This part records a search among 12 point defects in crystals that contain zirconium for a substitution energy of 0.47 eV, within 0.05 eV. Each candidate was calculated on its own with HSE06 in the unnamed plane-wave code.

The table below lists the distance to the site's neighbours of each candidate, taken from earlier calculations.

<table>
<tr><th>candidate</th><th>crystal structure</th><th>defect</th><th>mean distance to neighbours (Å)</th></tr>
<tr><td>ZrPdAs</td><td>P-62m</td><td>Hf-doped, cell of 27 atoms</td><td>2.9271</td></tr>
<tr><td>Zr2PtIr3Si4</td><td>P-4m2</td><td>Ti-doped, cell of 30 atoms</td><td>3.0899</td></tr>
<tr><td>Zr2S</td><td>CdI2 type</td><td>Se-doped, cell of 27 atoms</td><td>2.6439</td></tr>
<tr><td>YZrN2</td><td>R-3m</td><td>Nb-doped, cell of 28 atoms</td><td>2.3171</td></tr>
<tr><td>Zr2InN</td><td>P6_3/mmc</td><td>C-doped, cell of 32 atoms</td><td>2.2704</td></tr>
<tr><td>ZrAl2Ga</td><td>I4/mmm</td><td>Sn-doped, cell of 36 atoms</td><td>2.9769</td></tr>
<tr><td>ScZrAgSe4</td><td>Imma</td><td>Lu-doped, cell of 28 atoms</td><td>2.8063</td></tr>
<tr><td>Zr4O</td><td>R-3</td><td>C-doped, cell of 30 atoms</td><td>2.2604</td></tr>
<tr><td>ScZr3Co8</td><td>R3m</td><td>Lu-doped, cell of 48 atoms</td><td>2.8826</td></tr>
<tr><td>Zr3InN2</td><td>P6_3/mmc</td><td>S-doped, cell of 36 atoms</td><td>2.4689</td></tr>
<tr><td>Zr6In2Co</td><td>P-62m</td><td>Ta-doped, cell of 27 atoms</td><td>3.1766</td></tr>
<tr><td>ZrTe</td><td>WC type</td><td>Ti-doped, cell of 36 atoms</td><td>2.8513</td></tr>
</table>

Earlier results show that, among point defects in crystals that contain zirconium, a larger distance to the site's neighbours mostly goes with a lower substitution energy. This guided which candidate I tried next. The first candidate was Hf-doped ZrPdAs. Its substitution energy came out as 0.40 eV. The value lies below the target, so I went on to Lu-doped ScZr3Co8, whose distance to the site's neighbours is smaller (2.8826 Å). It gave 0.46 eV. With this result within the tolerance, the search is over after two runs, and this is the crystal I was after.